Finding the strain along [100] under uniaxial stress that gives ZrHf2TiO8 (I-42m) a set transverse strain

Using UPET with PET-OMAD-S, we change the strain along [100] under uniaxial stress for ZrHf2TiO8 (I-42m) until its transverse strain lies within 0.05 % of -0.24 %. Calculations are limited to the settings -1.6, -0.8, +0.8 and +1.6 %.

Starting point: +1.6 %, giving -0.40 %.

The current result is too low. Because a crystal that is stretched in one direction usually shrinks across it, the step goes to +0.8 %. It gives -0.21 %.

The result is close enough to -0.24 %, and the search ends here.

For exactly -0.24 %, interpolation between the runs suggests about +0.926 %.